A search through crystals that contain cobalt for a wanted value of density of states near the Fermi level

The task is to find, among 10 crystals that contain cobalt, one whose density of states near the Fermi level is 0.41 states/eV per atom to within 0.02 states/eV per atom. Each candidate is calculated in turn with PBEsol in Quantum ESPRESSO 7.5. The crystal structures used here had been relaxed beforehand with PBE.

The following table gives the known mean atomic mass of each candidate.

| candidate | mean atomic mass (u) |
|---|---|
| Co2Pt4Ge3 (Amm2) | 124.01 |
| Hf2CoNi2Si4 (Imm2) | 71.74 |
| Co2RuSi6 (P-3m1) | 43.05 |
| Co2NiIr (Pmm2) | 92.19 |
| CoNi2RuB4 (Pm) | 40.08 |
| Co3Pt2W5 (P4/mmm) | 148.62 |
| ZrCoH3 (Cmcm) | 30.64 |
| Al2CoCu (P4/mmm) | 44.11 |
| FeCoPt2 (Cmmm) | 126.23 |
| NbAlCoNi (P4mm) | 59.38 |

Earlier calculations on crystals that contain cobalt show that the density of states near the Fermi level mostly increases with the mean atomic mass. This rule, which we apply only to crystals that contain cobalt, guides the choice.

We start with Al2CoCu. The calculation gives 0.46 states/eV per atom. Too high. We therefore choose CoNi2RuB4, whose mean atomic mass is lower (40.08 u), and find 0.40 states/eV per atom. We have found the crystal we were looking for, which ends the search.